**Si (diamond): setting the density by biaxial strain in the (001) plane**

This section looks for the biaxial strain in the (001) plane that brings the density of Si (diamond) to 2.27 g/cm³ within 0.01 g/cm³. Each run is a PBEsol calculation in ABINIT. The settings we are able to run are -1, 0, +1 and +2 %, and no others.

Our starting point is 0 %, with a result of 2.33 g/cm³.

The result so far is too high. Since stretching a crystal usually lowers its density, the next run uses +2 %, which gives 2.27 g/cm³. This is within the tolerance of the target, so the search stops here.